Which of these 13 crystals that contain silicon has a longitudinal speed of sound of 6.612 km/s, within 0.100 km/s? We find out by running MACE-MPA-0 in MACE 0.3.16 on one candidate at a time. The table gives the mean atomic mass of each candidate, which we know from the start:

| candidate | structure | mean atomic mass (u) |
|---|---|---|
| PtRu3Si3Ge | Pm | 82 |
| Mg2HfSiO6 | Cc | 35 |
| Si6GeSn2C3 | Cm | 43 |
| ZnAg2SiSe4 | I-4 | 78 |
| NbSiC2 | P6_3mc | 36 |
| ZrHf3Si4 | Pc | 92 |
| SiC | zinc blende | 20 |
| SnSiO4 | Pc | 35 |
| MgZn3Si4O12 | C2 | 26 |
| Hf3TiNi4Si4 | P-43m | 78 |
| Fe2SiSn | P-6m2 | 65 |
| Ti3PdSi2Ge2 | Pm | 56 |
| Si7GeSnC7 | P3m1 | 30 |

For crystals that contain silicon, earlier results tell us something useful: when the mean atomic mass is higher, the longitudinal speed of sound is mostly lower. So we let the mean atomic mass steer the search.

We begin with Mg2HfSiO6 and get 5.769 km/s. The result is below the target, so we go for a lower mean atomic mass. With MgZn3Si4O12, at 26 u, we get 6.285 km/s. Fitting a straight line to the last two results, we land at a mean atomic mass of roughly 20 u. Among those left, SiC is closest with 20 u, and it gives 11.665 km/s. So here is where the search ends. The results so far and the rule we follow put the mean atomic mass we want between 20 u and 26 u, but none of the untried candidates falls in that window. The closest we get is MgZn3Si4O12's, at 6.285 km/s.